Screening films that contain oxygen for a target ionisation energy

This section follows a search through 11 films that contain oxygen for an ionisation energy of 5.836 eV, with a tolerance of 0.070 eV, where each candidate was calculated in turn with revPBE in SIESTA. Earlier calculations give the band gap of every candidate, and these values are collected in the following table.

| candidate | crystal structure | film | band gap (eV) |
|---|---|---|---|
| Ta2O5(010) | Pmmn | 19.7 Å | 1.1 |
| In2O3(0001) | R-3c | 4.9 Å | 1.3 |
| HfGeO4(10-10) | P6_3mc | 5.2 Å | 1.2 |
| Ag6SO2(111) | – | 8 Å, S at the surface | 0.9 |
| TiO2(010) | Pnma | 5.6 Å | 3.3 |
| HfO2(100) | P4_2/nmc | 7.2 Å | 3.9 |
| YTaO4(100) | I-4m2 | 4.0 Å | 4.3 |
| NaBiO2(001) | C2/c | 9.6 Å | 1.8 |
| TiSnO4(010) | – | 10 Å, O at the surface | 1.4 |
| Ag2O(111) | – | 8 Å, O at the surface | 0.7 |
| Nb2O5(100) | C2/m | 6.5 Å | 1.8 |

The choice of candidates was guided by a trend seen earlier for films that contain oxygen: where the band gap is larger, the ionisation energy is mostly higher as well. The first candidate is NaBiO2(001), whose ionisation energy comes out as 4.190 eV. As the result falls short of the target, HfO2(100), with a larger band gap of 3.9 eV, is calculated next and gives 5.798 eV. This is the crystal the search was looking for, so no further candidates were examined.